Finding the biaxial strain in the (0001) plane that gives SiGe6Sn3 (R3m) a target in-plane stress

Calculations with PBEsol in VASP are used to find out at which biaxial strain in the (0001) plane the in-plane stress of SiGe6Sn3 (R3m) equals −1.41 GPa, to within 0.10 GPa. Runs are available only at the following settings: -1, -0.5, +0.5 and +1 %.

Starting at +0.5 %, the calculation returns 0.66 GPa. The current result is too high. Since more stretching needs more tensile stress, the next setting is chosen on the side that corrects this, which is −0.5 %. It gives −0.69 GPa. The last two results define a straight line that reaches the target at about −1.03 %. Since the closest setting available is −1 %, the next run uses it and gives −1.40 GPa. This result is within the tolerance, so the search ends here.